### Dependence of the uniaxial stress of PbTe (NiAs type) on strain along [0001] under uniaxial stress, with a search for a set value

For PbTe (NiAs type), the strain along [0001] under uniaxial stress is sought at which the uniaxial stress comes to -1.0 GPa, with a tolerance of 0.1 GPa. Each run uses r2SCAN as implemented in VASP. The available runs are restricted to the settings -2, -1, +1 and +2 %.

The initial run is made at +1 % and gives 0.5 GPa. The last value was too high. Because more stretching needs more tensile stress, the search continued at -1 %, where the value is -0.5 GPa. Drawing a straight line through the two most recent results gives about -2.0 % for the target. The run at -2 %, the nearest available setting, gives -1.0 GPa. The value is within the tolerance of the target, so the search stops here, after three runs in total.